Target: a density of 5.78 g/cm³ for In4As2PN (P-42m), within 0.01 g/cm³. The pressure is varied. Runs use PBEsol in VASP. Runs are available only at 0, 0.5, 1 and 2 GPa.

At 0.5 GPa, the first run gives 5.74 g/cm³. Current value: too low. It is known that pressure raises the density. That points to 2 GPa, which gives 5.85 g/cm³. A straight line through the last two runs reaches the target at about 1.05 GPa. The nearest setting available is 1 GPa. It gives 5.78 g/cm³. This meets the target of 5.78 g/cm³. No further runs.

Each run from the text above is listed here in the order it was done.

| pressure (GPa) | density (g/cm³) |
|---|---|
| 0.5 | 5.74 |
| 2 | 5.85 |
| 1 | 5.78 |